The task was to find which of 11 crystals that contain tin had an estimated Vickers hardness of 8.0 GPa, within 0.1 GPa. The estimated Vickers hardness was calculated with r2SCAN in VASP for one candidate at a time. Before the search, the volume per atom of each candidate was collected from earlier calculations:

```
candidate          volume per atom (Å³)
Si4Ge3Sn (P-43m)                  22.72
SiSn3 (P-4m2)                     31.16
Si5GeSn2 (P-42m)                  23.76
Si3Sn (Fmm2)                      24.68
Si2GeSn (P-4m2)                   24.15
Si3Sn (P3m1)                      23.55
SiSn (P3m1)                       27.13
Si7Sn (P-4m2)                     21.70
Si3Sn (Cmcm)                      23.41
Si7Sn (P-43m)                     21.69
SnC (zinc blende)                 16.11
```

The choice was guided by earlier results for crystals that contain tin, in which a larger volume per atom was mostly found together with a lower estimated Vickers hardness.

The search began with Si5GeSn2. Its estimated Vickers hardness came out as 7.8 GPa. The value was too low. The next candidate therefore had a smaller volume per atom: Si3Sn (Cmcm), with 23.41 Å³, which gave 8.0 GPa. Since this was close enough to 8.0 GPa, this crystal was the one looked for and the search ended after two runs.